Using SevenNet-l3i5 in SevenNet 0.13.0, we will calculate the mean nearest-neighbour distance of 14 crystals of three elements one by one until we find one at 2.788 Å, allowing a deviation of 0.040 Å.

To guide the choice, the table below gives the known mean atomic mass for every candidate.

```
candidate                  mean atomic mass (u)
Fe4O3F5 (Amm2)                               31
Al5InAs6 (Pmm2)                              58
GaAgO2 (R-3m)                                52
PtPbF6 (R-3m)                                65
Ca3SbP (Pmm2)                                55
GaIn3Sb4 (Amm2)                             113
Ga2Cu9Au (P3m1)                              76
CsPbI3 (cubic perovskite)                   144
AlTlF4 (P4/mmm)                              51
CoNiB (Ima2)                                 43
AlGa5As6 (P3m1)                              69
ZnCd2Pt (P4/mmm)                            121
Na6SiO (P-6m2)                               23
MgCdSe2 (P3m1)                               74
```

For crystals of three elements, earlier results show a common pattern: when the mean atomic mass is higher, the mean nearest-neighbour distance is mostly larger as well. Let's use that to pick candidates. First on the list is CoNiB, which gives a mean nearest-neighbour distance of 2.119 Å. This is too low, so a crystal with a higher mean atomic mass is taken next: GaIn3Sb4, with 113 u. It gives 2.797 Å. This is the crystal we were looking for, so the search is finished.